Locating the share of P replaced by Mo at which CuPN2 (I-42d) reaches a target distance to the site's neighbours

This section describes a search: at which share of P replaced by Mo does the distance to the site's neighbours of CuPN2 (I-42d) come to 1.906 Å, within 0.001 Å? The calculations were done with HSE06, using the unnamed plane-wave code. The choice is limited to 0, 6.25, 10 and 25 %. Runs at other settings are not possible.

A first run at 10 % yields 1.904 Å. The value is below the target. With only one point we cannot tell the direction, so we try 25 % next and get 1.909 Å. Settings 10 % and 25 % bracket the target of 1.906 Å, but neither result lies within the tolerance, and there is no available setting between them. The best we can report is 10 %, which gave 1.904 Å. Linear interpolation between the two places the target at about 16.0 %.